The density of AuSn4 (Ccce) depends on the biaxial strain in the (001) plane. Using MACE-MPA-0 in MACE 0.3.16, we search for the setting that brings it to 8.478 g/cm³, within 0.005 g/cm³. Each run must use one of the following settings: -0.5, 0, +0.5 and +1 %.

We begin at +1 % and obtain 8.442 g/cm³. Because the current value is too low and stretching a crystal usually lowers its density, the setting is moved accordingly. The run at 0 % gives 8.514 g/cm³.

According to a straight line through the last two points, the target lies at roughly +0.50 %. At +0.5 %, the nearest available setting, the value is 8.478 g/cm³. With 8.478 g/cm³ at +0.5 %, the target is met.